Matching a wanted longitudinal speed of sound among crystals that contain lutetium

Using SevenNet-0 in SevenNet, we calculate the longitudinal speed of sound of 9 crystals that contain lutetium one by one until one reaches 5.2 km/s within 0.1 km/s. Earlier calculations have already provided the mean nearest-neighbour distance of every candidate:

| candidate | structure | mean nearest-neighbour distance (Å) |
|---|---|---|
| LuAl3O6 | R3 | 1.91 |
| LuAg2RuO4 | C2/m | 2.11 |
| LaLuTa2O8 | C2 | 1.98 |
| LuGaAg2O4 | C2/m | 2.08 |
| LuYV2O8 | I-4 | 1.85 |
| LuTaO4 | C2/m | 1.97 |
| NaLi2Lu3Rh3Sb3 | Imm2 | 2.83 |
| LuNiAg2O4 | C2/m | 2.08 |
| LuScNb2O8 | P2 | 1.98 |

For crystals that contain lutetium, earlier results link a larger mean nearest-neighbour distance mostly to a lower longitudinal speed of sound. The next candidate is chosen accordingly.

Run 1, LuAl3O6: 7.3 km/s. This is too high, so next is a crystal with a larger mean nearest-neighbour distance: LuAg2RuO4, with 2.11 Å. It gives 4.5 km/s. Too low. We move to a smaller mean nearest-neighbour distance and take LuTaO4 (1.97 Å), which gives 5.2 km/s. That matches the target of 5.2 km/s, so this crystal is the one sought. The search ends after three runs.